**Dependence of the work function of Ca2Sn (Pnma) on thickness of a film with (001) faces**

Aim: to find the thickness of a film with (001) faces at which the work function of Ca2Sn (Pnma) reaches 3.13 eV, within 0.04 eV. Method: optB88-vdW calculations in CP2K. The crystal structures had been relaxed beforehand with PBE. Calculations can be carried out at the following settings only: 4.8, 9.6, 14.4 and 19.2 Å.

First setting: 19.2 Å. Result: 3.30 eV.

The first run used an end setting of the range and its result was too high, so only settings on one side remain. The next is 14.4 Å, which gives 3.26 eV.

Right direction, insufficient step. Next run at 4.8 Å: 2.23 eV.

The target is bracketed by the runs at 4.8 Å and 14.4 Å. A run at 9.6 Å, inside that range, gives 3.15 eV.

The result agrees with the target of 3.13 eV to within the tolerance, so the search is complete after four runs.

Each of the runs described is set out in the table that follows, in the order performed.

```
thickness (Å)	work function (eV)
19.2	3.30
14.4	3.26
4.8	2.23
9.6	3.15
```